## Searching over strain along the line at right angles to a shortest lattice vector under uniaxial stress for a target minimum direct gap in ZrS2 (single layer)

Our question: at what strain along the line at right angles to a shortest lattice vector under uniaxial stress does the minimum direct gap of ZrS2 (single layer) reach 1.27 eV, within 0.02 eV? We answer it with PBEsol calculations in GPAW. Keep in mind that we cannot pick any setting we like. Runs exist for 0, +1.2, +2.4 and +4.8 % and nothing else.

We begin with a run at 0 %. It returns 1.61 eV. We started at the extreme setting. The value was too high. So we can only move in one direction, and +2.4 % comes next. It gives 1.44 eV.

A linear estimate from the last two runs puts the target near +4.8 %. We take the closest setting we have, +4.8 %. The result is 1.28 eV. This is close enough to the target of 1.27 eV. We stop here.